Using PBEsol in GPAW 26.7.0, we calculate the band gap of 16 crystals that contain bismuth one by one until a value of 2.573 eV, within 0.100 eV, is found. Structural relaxation had been carried out with PBE before the present calculations.

The mean atomic mass, known beforehand for all candidates, is given in the table below.

| candidate | mean atomic mass (u) |
|---|---|
| Cs2TlBiBr6 (Fm-3m) | 115.86 |
| AlInBiP (P3m1) | 95.44 |
| LaScAlBiO6 (R3) | 51.58 |
| ScAl2BiO6 (R3) | 40.39 |
| NaBiS2 (R-3m) | 74.02 |
| LuAlBi2O6 (P4/mmm) | 71.59 |
| CuBiO3 (R-3c) | 64.10 |
| TiRu2BiO6 (R3) | 55.50 |
| GeBi2Te2Se2 (I-4m2) | 129.10 |
| Ge2Bi2Te4S (Cm) | 122.85 |
| YAl2BiO6 (R32) | 44.78 |
| Bi4PClO4 (C2/m) | 96.63 |
| AlGaBiSb (Pmm2) | 106.86 |
| Ca4BiPO (I4mm) | 59.47 |
| BaNaZrBiO6 (P4/nmm) | 55.65 |
| ZnHgBiBr (P3m1) | 138.71 |

The choice of candidates follows a trend from earlier results for crystals that contain bismuth: a higher mean atomic mass mostly comes with a smaller band gap.

The calculation begins with ZnHgBiBr and yields 0.000 eV.

Since the result falls short of the target, the next candidate has a lower mean atomic mass. This is Ca4BiPO (59.47 u), which gives 1.064 eV.

This is below the target, so a crystal with a lower mean atomic mass is next: ScAl2BiO6, with 40.39 u. It gives 2.895 eV.

From the last two results, a linear estimate suggests a mean atomic mass of about 43.75 u. Among the remaining crystals, YAl2BiO6 (44.78 u) is closest, and its value is 2.528 eV.

With a result matching 2.573 eV, this crystal is the one sought, identified after four runs.